Which of the crystals of two elements reaches a chosen band gap

This section searches 13 crystals of two elements for a band gap of 1.9 eV, with a tolerance of 0.2 eV. We compute the band gap of one candidate after another with PBE0 in VASP 6.6.1.

The following table gives, for every candidate, the volume per atom known from earlier calculations.

| candidate | structure | volume per atom (Å³) |
|---|---|---|
| InN | wurtzite | 15.465 |
| BaO | rock salt | 21.123 |
| CdTe | P6_422 | 31.211 |
| Si3N4 | P6_3/m | 10.342 |
| MgS | wurtzite | 22.607 |
| BeO | rock salt | 5.884 |
| ScN | zinc blende | 14.466 |
| InN | zinc blende | 15.464 |
| HgS | wurtzite | 26.039 |
| BP | zinc blende | 11.524 |
| ZnS | wurtzite | 19.905 |
| GaSb | zinc blende | 28.779 |
| ZnTe | P6_422 | 25.966 |

The choice of the next candidate follows a trend seen in earlier results for crystals of two elements: a larger volume per atom mostly comes with a smaller band gap.

We begin with ScN, which gives 4.4 eV.

Too high a value calls for a larger volume per atom. With 21.123 Å³, BaO fits, and its calculation yields 4.0 eV.

This result is too high, so we turn to a crystal with a larger volume per atom: ZnTe, whose volume per atom is 25.966 Å³. It gives 1.9 eV.

Here the result agrees with the target of 1.9 eV, which identifies this crystal as the one sought.